Among 11 yttrium-doped crystals, we searched for one with a change in volume per atom of −0.908 %, within 0.200 %, calculating the change in volume per atom with PBE in VASP 6.6.1 for one candidate at a time. The distance to the site's neighbours of each candidate, known from earlier calculations, is listed below.

```
candidate  crystal structure                                                                defect  mean distance to neighbours (Å)
Zr2SiGeO8                I-4                                             Y-doped, cell of 24 atoms                            2.337
LaCu5                 P6/mmm                                             Y-doped, cell of 36 atoms                            3.166
ScPt3             Cu3Au type                                             Y-doped, cell of 32 atoms                            2.888
KSrVO4                  Pnma                                             Y-doped, cell of 28 atoms                            2.473
MgZn2O3                 P3m1  Y-doped, +0.75% biaxial strain in the (0001) plane, cell of 24 atoms                            2.132
ZrTiC2                  R-3m                                             Y-doped, cell of 28 atoms                            2.391
SrTiO3                  P4mm                                             Y-doped, cell of 30 atoms                            2.705
Al3InN4                Pm-3m                                             Y-doped, cell of 32 atoms                            2.189
CaSc2SnO6                 R3                                             Y-doped, cell of 40 atoms                            2.264
LaNbO4                I4_1/a                                             Y-doped, cell of 24 atoms                            2.417
ZrNi5                  F-43m                                             Y-doped, cell of 24 atoms                            2.875
```

Candidates were chosen according to earlier findings for yttrium-doped crystals, in which a larger distance to the site's neighbours mostly accompanied a smaller change in volume per atom.

We began with Y-doped MgZn2O3, which gave 2.505 %. This result was too high, so a crystal with a larger distance to the site's neighbours was taken next: Y-doped ZrNi5, with 2.875 Å, gave 1.688 %. As the result was too high, Y-doped LaCu5 followed, with a larger distance to the site's neighbours of 3.166 Å. It gave −1.045 %. This crystal was accordingly the one sought, and no further candidates were examined after three runs.